Tuning the uniaxial stress of ScNiSb (half-Heusler) by strain along [001] under uniaxial stress

We searched for the strain along [001] under uniaxial stress that brought the uniaxial stress of ScNiSb (half-Heusler) to −5.6 GPa, to within 0.5 GPa, using LDA calculations in CP2K. Only a fixed set of settings was available for the simulations: -2.4, -1.2, +1.2 and +2.4 %.

The initial run was made at +1.2 % and gave 2.4 GPa. With the current value too high, the search drew on a basic fact: more stretching needs more tensile stress. Following it, the next run was made at −1.2 % and gave −2.5 GPa. The last two runs, joined by a straight line, pointed to roughly −2.7 %. At −2.4 %, the closest setting on offer, the result was −5.3 GPa. This settled it: −2.4 % gave −5.3 GPa, meeting the target of −5.6 GPa after three runs.